The task is to identify which of 11 films that contain arsenic has an electron affinity of 4.54 eV, within 0.04 eV. The electron affinity is calculated with PBE in CP2K, one candidate at a time. The crystal structures used in these calculations had previously been relaxed with LDA.

The candidates and their band gap, as known from earlier calculations, are given in the table below.

| candidate | crystal structure | film | band gap (eV) |
|---|---|---|---|
| Ga2AsP(11-20) | R3m | 9.7 Å | 0.804 |
| PdAs2(001) | Pa-3 | 6.0 Å | 0.155 |
| GaInAsN(11-20) | P3m1 | 7.1 Å | 0.259 |
| Ga2In2As3P(11-20) | R3m | 10.2 Å | 0.806 |
| ZnGeAs2(110) | I-42d | 7.9 Å | 0.370 |
| Hg2AsI(11-20) | R3m | 8.9 Å | 1.332 |
| Al2AsP(11-20) | P3m1 | 9.8 Å | 1.693 |
| InAgAsI(11-20) | R3m | 4.3 Å | 1.861 |
| In2SbAs(110) | – | 9 Å, As at the surface | 0.706 |
| Ga5AsP2N2(11-20) | R3m | 3.6 Å | 2.209 |
| Ga3AsP2(11-20) | P3m1 | 7.7 Å | 1.092 |

Since earlier results for films that contain arsenic show a smaller electron affinity mostly where the band gap is larger, the candidates are chosen with this in view.

1. For Hg2AsI(11-20), the first candidate, the electron affinity comes out as 3.76 eV.
2. As the result falls short of the target, the next candidate should have a smaller band gap. GaInAsN(11-20), at 0.259 eV, is chosen and yields 4.26 eV.
3. Since the result is too low, the search moves to a smaller band gap. The candidate PdAs2(001), whose band gap is 0.155 eV, gives 4.52 eV.

This result matches the target within the tolerance, so the crystal is the one being looked for. The search required three runs.